Sought is the one among 14 films that contain zirconium whose density of states near the Fermi level equals 1.02 states/eV per atom within 0.04 states/eV per atom. Each candidate is calculated in turn with PBEsol using VASP.

For each candidate, earlier calculations provide the mean nearest-neighbour distance:

| candidate | crystal structure | film | mean nearest-neighbour distance (Å) |
|---|---|---|---|
| Zr2SnC(11-20) | P6_3/mmc | 8.4 Å | 2.4097 |
| ZrHf2Si3(001) | – | 8 Å, Zr at the surface | 2.5389 |
| Zr3Ta5Al2N5(100) | – | 8 Å, Al at the surface | 2.0889 |
| Zr2HfN3(110) | I4/mmm | 9.1 Å | 2.1930 |
| Zr3AsN2(10-10) | – | 8 Å, As at the surface | 2.3397 |
| Zr2CuPt(110) | P4/mmm | 4.7 Å | 2.6703 |
| ZrCuSi2(100) | P4/nmm | 7.3 Å | 2.4448 |
| ZrTiSi2(100) | Pmn2_1 | 9.2 Å | 2.4958 |
| Zr2HfNi3(010) | – | 15 Å, Hf at the surface | 2.6043 |
| MgZr6Ti(111) | – | 10 Å, Ti at the surface | 2.9540 |
| ZrHfZn(110) | I4mm | 6.8 Å | 2.7836 |
| Zr2NiPt(010) | Amm2 | 5.1 Å | 2.6374 |
| ZrSi(001) | Pnma | 5.3 Å | 2.5543 |
| Zr2Ti11(0001) | – | 12 Å, Zr at the surface | 2.6837 |

Guiding the choice is a trend seen in earlier results for films that contain zirconium: a larger mean nearest-neighbour distance mostly goes with a higher density of states near the Fermi level.

A first calculation, for Zr3Ta5Al2N5(100), yields a density of states near the Fermi level of 0.51 states/eV per atom. This is too low, so a crystal with a larger mean nearest-neighbour distance comes next: Zr2SnC(11-20), whose mean nearest-neighbour distance is 2.4097 Å. It gives 0.50 states/eV per atom. Contrary to the rule of thumb, the result for Zr2SnC(11-20) is further from the target. The mean nearest-neighbour distance alone does not settle the matter, and the search proceeds. For ZrHfZn(110), chosen for its larger mean nearest-neighbour distance of 2.7836 Å after a result that was too low, the calculation gives 1.02 states/eV per atom. Since the result falls within the tolerance of the target, this crystal is the answer and the search ends.